### Search among crystals of space group P4/mmm for a wanted shear modulus

The search covers 10 crystals of space group P4/mmm. Sought: a shear modulus of 82.79 GPa within 2.00 GPa, calculated with PET-OMat-S in UPET 0.3.1, one candidate per run. Volume per atom of each candidate, from earlier calculations:

| candidate | volume per atom (Å³) |
|---|---|
| HfTiPd6 | 15.602 |
| Al4Ni2AgIr | 13.601 |
| La2ZnPt | 25.927 |
| ReTcO6 | 13.396 |
| La2MnAlO6 | 11.643 |
| Ca6SbPN2 | 22.110 |
| NiCu6Pt | 12.181 |
| FeCo6Pt | 11.614 |
| Al8CoCuRu2 | 16.427 |
| Sr2FePtO6 | 12.645 |

The choice of candidate relies on earlier results for crystals of space group P4/mmm, in which a larger volume per atom mostly came with a lower shear modulus.

Starting with NiCu6Pt, the shear modulus comes out as 57.41 GPa.

A smaller volume per atom should raise the result. Candidate FeCo6Pt (11.614 Å³) gives 86.76 GPa.

The result is too high. The next candidate is La2MnAlO6, with a larger volume per atom of 11.643 Å³. It gives 82.30 GPa.

The target was 82.79 GPa, and this crystal meets it. Search stopped after three runs.